## Strain along [010] under uniaxial stress as a handle on the mean nearest-neighbour distance of Ni2SiGe (Pmn2_1)

The goal is a mean nearest-neighbour distance of 2.3322 Å, within 0.0005 Å, for Ni2SiGe (Pmn2_1). The setting to adjust is the strain along [010] under uniaxial stress, and each run uses PET-OMat-S in UPET. The settings that can be run are -1, 0, +1 and +2 %, and nothing in between.

We start at 0 % and obtain 2.3260 Å.

So far the result is too low, and it is known that stretching a crystal usually moves its atoms apart. The search therefore continues with +1 % and obtains 2.3289 Å.

Drawing a straight line through the last two results gives an estimate of about +2.1 %. We run at +2 %, the nearest available setting, and get 2.3319 Å.

That is close enough to 2.3322 Å to lie within the tolerance, so the search stops after three runs.